This brief searches 12 crystals of space group P4mm for one whose volume per atom is 27.5 Å³, to within 0.6 Å³. Each candidate is calculated in turn with r2SCAN+rVV10, using VASP 6.6.1.

The known values of the mean atomic mass for all candidates are as follows.

| candidate | mean atomic mass (u) |
|---|---|
| Pb4TeSe3 | 149.2 |
| GaAuO2 | 74.7 |
| Ca2GeSnF8 | 35.3 |
| ZnCdPbO3 | 72.2 |
| ZnSn3O4 | 60.7 |
| In2BiSb | 140.1 |
| CdPbSe2 | 119.4 |
| CdSnSe2 | 97.3 |
| ZnCdSnO3 | 57.4 |
| ZnCdGeO3 | 49.7 |
| GePbSe2 | 109.4 |
| CrTeO6 | 34.4 |

Within crystals of space group P4mm, those with a higher mean atomic mass have mostly shown a larger volume per atom in earlier results, and this guides the search.

The first candidate is GePbSe2, and its volume per atom comes out as 26.2 Å³. The result lies below the target. The next candidate therefore has a higher mean atomic mass: CdPbSe2, at 119.4 u, which gives 27.8 Å³. With this result, the search has found its crystal after two runs.